Finding the isotropic strain that gives TaGe2 (fluorite) a chosen pressure

For TaGe2 (fluorite), the question is which isotropic strain brings the pressure to −8 GPa within 1 GPa. Calculations with PBEsol in the unnamed plane-wave code were used to find out. Only a fixed set of settings was available for the calculations, namely -1.64, +0.18, +1.59 and +2.73 %, so the answer has to be one of these.

The first run, at +0.18 %, gives −1 GPa. It is known that compressing the lattice raises the pressure. As the result up to this point was too high, this pointed towards +2.73 %, which gave −8 GPa. This is close enough to −8 GPa to meet the tolerance, and so the search ended.